## Screening of crystals of space group P6_3mc that contain carbon for a chosen value of the lattice parameter c

Which of 13 crystals of space group P6_3mc that contain carbon reaches a lattice parameter c of 11.2720 Å within 0.2000 Å? I address this with r2SCAN+rVV10 calculations in VASP, one candidate after another.

Each candidate's mean atomic mass is known in advance, as listed in the following table.

| candidate | mean atomic mass (u) |
|---|---|
| VBiC2 | 70.99 |
| CrRuCN | 44.77 |
| HfSiC2 | 57.65 |
| TaGaC2 | 68.67 |
| SiC | 20.05 |
| GeC | 42.32 |
| VBC2 | 21.44 |
| SnC | 65.36 |
| TaBiC2 | 103.49 |
| ZrSiC2 | 35.83 |
| NbGaC2 | 46.66 |
| VGaC2 | 36.17 |
| TaBC2 | 53.95 |

I guide the selection by a trend seen in earlier results for crystals of space group P6_3mc that contain carbon: a higher mean atomic mass mostly comes with a larger lattice parameter c.

The first candidate is NbGaC2, for which I obtain 10.4198 Å. With the result below the target, I move to HfSiC2, whose mean atomic mass of 57.65 u is higher. The calculation gives 11.0998 Å. The value agrees with 11.2720 Å within the tolerance, so this crystal is the answer to the search.